Finding the biaxial strain in the (0001) plane that gives SrCeO3 (P3m1) a chosen mean nearest-neighbour distance

The target is a mean nearest-neighbour distance of 2.316 Å for SrCeO3 (P3m1), within 0.001 Å, and the variable to adjust is the biaxial strain in the (0001) plane. Each run was a calculation with CHGNet 0.3.0 in the chgnet package. For this part of the report, the only settings that could be modelled were 0, +0.8, +1.6 and +2.4 %.

Starting at +2.4 % gives a value of 2.319 Å.

It is known that stretching a crystal usually moves its atoms apart. As the result up to this point was too high, this pointed towards +1.6 %, which gave 2.316 Å.

This lies close enough to the target of 2.316 Å, and the search was therefore stopped after two runs.